### Tuning the transverse strain of AgW2 (Fmmm) by strain along [100] under uniaxial stress

To see at which strain along [100] under uniaxial stress AgW2 (Fmmm) attains a transverse strain of -0.6 %, within 0.1 %, we run a sequence of calculations with PBE in SIESTA. It is worth stating the constraint explicitly: the only settings available for runs are -1.5, -0.75, +0.75 and +1.5 %.

The first run, at +0.75 %, gives -0.3 %.

The value so far is too high. Since a crystal that is stretched in one direction usually shrinks across it, the next setting should lie on the side this indicates, and so we take +1.5 %, which gives -0.6 %. This is within the tolerance, and the search is complete after two runs.